Finding the strain along a shortest lattice vector under uniaxial stress that gives Hf2Se3S (single layer) a wanted minimum direct gap

The question is which strain along a shortest lattice vector under uniaxial stress gives Hf2Se3S (single layer) a minimum direct gap of 0.796 eV, to within 0.006 eV, and it is answered by PBE calculations in VASP. Calculations are available only at -1.6, -0.8, 0, +0.8 and +1.6 %, so the answer has to be chosen from among these settings.

At 0 %, the first run gives a value of 0.731 eV.

That lies below the target. To learn which way to move, we add a run at +0.8 %, which gives 0.797 eV. This is within the tolerance, so the search ends here after two runs.